Which of 8 crystals of space group P4/mmm has a longitudinal speed of sound of 6.54 km/s, within 0.10 km/s? Candidates were calculated one after another with MACE-MPA-0 in MACE.

For every candidate, the mean atomic mass is available beforehand, as listed below.

| candidate | mean atomic mass (u) |
|---|---|
| CdSnSeS | 85.54 |
| Ti2RuMo | 73.19 |
| YScN2 | 40.47 |
| NbVMo2 | 83.94 |
| NbAlCo2 | 59.44 |
| Sc2CN | 28.98 |
| NbP4 | 43.36 |
| NaLaSn2O6 | 49.53 |

Earlier results for crystals of space group P4/mmm show that those with a higher mean atomic mass mostly have a lower longitudinal speed of sound, and this trend guided the choice of candidates. For NbVMo2, the first candidate, the calculated longitudinal speed of sound is 6.09 km/s. Next, Ti2RuMo was chosen for its lower mean atomic mass of 73.19 u, since the previous value was too low. It yields 5.55 km/s. Contrary to expectation, Ti2RuMo brought the result further away. Other factors besides the mean atomic mass play a role, and the search goes on. Being too low, the value calls for a lower mean atomic mass. For NbAlCo2, with 59.44 u, the result is 6.48 km/s. Accordingly, this is the crystal being sought, found after three runs.